**Tuning the volume per atom of C (diamond) by uniaxial strain along z**

We ask at which uniaxial strain along z the volume per atom of C (diamond) reaches 5.67 Å³, within 0.01 Å³. r2SCAN calculations in the unnamed code answer this. Calculations are available only at 0, +0.5, +1, +1.5, +2, +2.5 and +3 %.

The first run, at +1 %, gives 5.70 Å³. The value so far is too high. Since stretching a crystal usually gives it more volume, the next run uses 0 %. It gives 5.64 Å³. The last two runs suggest, by a straight line, about +0.50 %. The closest setting we can use is +0.5 %. It yields 5.67 Å³. At +0.5 %, the result is 5.67 Å³. This is within the tolerance. The search needed three runs.